Using GLLB-SC in GPAW 26.7.0, runs on ZnTe (wurtzite) are made at several values of strain along [0001] under uniaxial stress until the band gap comes to 1.945 eV, within 0.010 eV. Prior to these calculations, all structures had been relaxed using PBEsol. It should be recorded that runs were possible at 0, +0.8, +1.6 and +2.4 % and at no other settings.

The series began at 0 %, with a result of 2.176 eV. Because the first run was made at the extreme setting and its result was too high, the search can proceed in one direction only. The run at +1.6 % followed and gave 2.025 eV. The last two results, joined by a straight line, indicate roughly +2.45 %. At +2.4 %, the closest setting, the result was 1.944 eV. This result falls within the accepted tolerance around the target of 1.945 eV. No further setting was tested.

The following table lists the runs in the order of their execution.

```
strain (%)  band gap (eV)
0                   2.176
1.6                 2.025
2.4                 1.944
```